## Finding the share of Ge replaced by Si that gives NbCoGe (half-Heusler) a chosen bulk modulus

The aim is to find the share of Ge replaced by Si at which NbCoGe (half-Heusler) has a bulk modulus of 206.61 GPa, within 0.50 GPa. The runs use PBEsol in GPAW. Runs can be made at 0, 25, 50, 75 and 100 % only.

The first run, at 100 %, gives 209.44 GPa. A result that is too high at an extreme setting leaves settings on one side only. The search therefore continued with 75 %. This run gave 206.89 GPa. The value is within the tolerance of the target, so the search stopped.